Which biaxial strain in the (010) plane gives MnFeNiPt (Pmmm) a maximum atomic spin moment of 2.70 μB, within 0.01 μB? We address this with PBE calculations in SIESTA. The crystal structures were relaxed beforehand with PBEsol. Calculations are available only at -1.5, 0, +1.5 and +3 %.

The initial setting is 0 %. It yields 2.75 μB. This is above the target. We probe a second setting, +3 %, to find the trend. The result is 2.91 μB. A linear estimate places the target near -0.9 %. The closest available setting is -1.5 %. The run gives 2.70 μB. This is within the tolerance, so no further run is needed.